Which of 8 crystals that contain silicon has an effective electron mass of 0.16 mₑ, within 0.02 mₑ? We calculate the effective electron mass one candidate at a time with RPBE in VASP. The structures used here were obtained from an earlier relaxation with PBE. Previous calculations provide the following values of minimum direct gap for the candidates:

| candidate | structure | minimum direct gap (eV) |
|---|---|---|
| SiPb2O4 | I4/mmm | 2.21 |
| Cd4SiGeSn2O12 | R-3 | 0.96 |
| Si3SnO8 | C2 | 3.59 |
| SiGe5N8 | R-3m | 2.11 |
| ZrHf2Si4SnO16 | Immm | 2.17 |
| SiGeO4 | P2_1 | 4.41 |
| Si4PbC5 | R3m | 0.99 |
| ZnSiS3 | R3c | 0.50 |

Guided by earlier results for crystals that contain silicon, in which the effective electron mass is mostly larger where the minimum direct gap is larger, the search proceeds accordingly.

For SiGe5N8, the first candidate, the effective electron mass comes out as 0.21 mₑ. The result exceeds the target. We turn to Si4PbC5, whose minimum direct gap is smaller at 0.99 eV, and obtain 0.38 mₑ. The result for Si4PbC5 moved away from the target, against the rule of thumb, so minimum direct gap does not account for everything. Since the value lies above the target, we choose ZnSiS3, a crystal with a smaller minimum direct gap (0.50 eV). It returns 0.16 mₑ. The search concludes with this crystal, which matches the target.